**Which strain along [0001] under uniaxial stress brings MgGeN2 (P3m1) to the wanted density?**

This report tracks a search: we vary the strain along [0001] under uniaxial stress for MgGeN2 (P3m1) until its density reaches 4.31 g/cm³ within 0.01 g/cm³, calculating with PBEsol in GPAW. At present the workflow accepts just the settings -1.5, 0, +1.5 and +3 %.

At +3 %, the first calculation yields 4.23 g/cm³.

The current value is too low, and stretching a crystal usually lowers its density. The next run therefore uses 0 % and returns 4.31 g/cm³.

This falls within the tolerance, which completes the search in two runs.